The aim is to find, among 10 crystals that contain tin, one whose elastic constant C11 comes to 264.27 GPa, within 8.00 GPa. I ran PBEsol in VASP for one candidate at a time.

The table below lists the volume per atom of each candidate, taken from earlier calculations.

```
candidate,volume per atom (Å³)
Zn3CdSiSnO8 (R3m),11.2
KSn2AsBr2 (P-6m2),30.1
SnPb2S3 (P-3m1),25.0
InNiSn (half-Heusler),19.3
SnSiO4 (I4_1/amd),10.7
MgAgPdSn (F-43m),17.5
NaSn (P4/mmm),25.3
MgSnPbSe3 (P3m1),25.2
FeSn (CsCl type),14.7
SnPbO3 (R-3),16.5
```

Earlier results show that, among crystals that contain tin, a larger volume per atom mostly goes with a lower elastic constant C11. This guided which candidate I tried next. The first candidate was MgAgPdSn. Its elastic constant C11 came out as 112.47 GPa. That is too low, so I moved to a crystal with a smaller volume per atom: SnSiO4, at 10.7 Å³. It gave 367.87 GPa. A linear estimate from the last two results points to a volume per atom of about 13.5 Å³. Among those left, FeSn with 14.7 Å³ comes closest, and its result was 263.58 GPa. Since this result is within the tolerance, I stopped here. This is the crystal the search was for.